The question is which of 16 crystals that contain germanium has a density of 4.67 g/cm³, within 0.20 g/cm³. I calculate the density with PET-MAD-S 1.6 in UPET 0.3.1, one candidate at a time. The mean atomic mass is known for all candidates, as listed below.

```
candidate   structure  mean atomic mass (u)
Pt2Ge        P6_3/mmc                 154.3
HfGeO4           P2/c                  52.5
Hf2TiGeO8          P2                  50.5
NaLiGe2          Imm2                  43.8
Ge2CO6             C2                  28.1
ZnGeAs2         P-4m2                  72.0
BaAlGe          P-6m2                  79.0
SiGeSnO6           P1                  35.0
Sc2GeSe          R-3m                  60.4
GeSn              R3m                  95.7
GeSn             Pmna                  95.7
SiGe             C2/m                  50.4
La2Au2GeSn       P3m1                 143.8
Li2AuGe         F-43m                  70.9
WGeO4            Cmmm                  53.4
ZrHfGeN           R3m                  89.1
```

Among crystals that contain germanium, a higher mean atomic mass mostly goes with a higher density, according to earlier results. That guides which candidate I try. First comes ZrHfGeN. Its density is 9.50 g/cm³. That is too high, so I take a crystal with a lower mean atomic mass next: SiGeSnO6, whose mean atomic mass is 35.0 u. It gives 4.00 g/cm³. The linear estimate from the last two results points to a mean atomic mass of about 41.6 u. NaLiGe2 is nearest among those left, with 43.8 u, and comes out at 2.70 g/cm³. Against the rule of thumb, NaLiGe2 takes me further from the target. Clearly more than the mean atomic mass matters. Since the result lies below the target, I pick Sc2GeSe, whose mean atomic mass is higher at 60.4 u. It gives 4.80 g/cm³. It falls within the tolerance, so this crystal is the one, found after four runs.